## Matching a target volume per atom within a set of crystals of space group Pmn2_1

The goal is a volume per atom of 6.65 Å³, within 1.00 Å³, among 9 crystals of space group Pmn2_1. The candidates are calculated one by one with PET-OMat-S+D3(BJ) in UPET.

Below, each candidate is shown with its mean atomic mass, known beforehand.

```
candidate   mean atomic mass (u)
CsRbPb2Cl6                    85
CsRbPb2Br6                   111
Cu2ZnSnS4                     55
CsRbPb2I6                    139
ZrTiO4                        34
W2SeS3                        90
AlHO2                         15
TaIrTe4                      147
Li3VO4                        17
```

The choice is guided by a pattern seen in earlier results for crystals of space group Pmn2_1: a higher mean atomic mass mostly comes with a larger volume per atom. For CsRbPb2Cl6, the first candidate, the calculation yields 32.10 Å³. Because the result is too high, we choose AlHO2 next, whose mean atomic mass of 15 u is lower. Its value is 7.11 Å³. With this result the search is complete, as this crystal is the one we set out to find.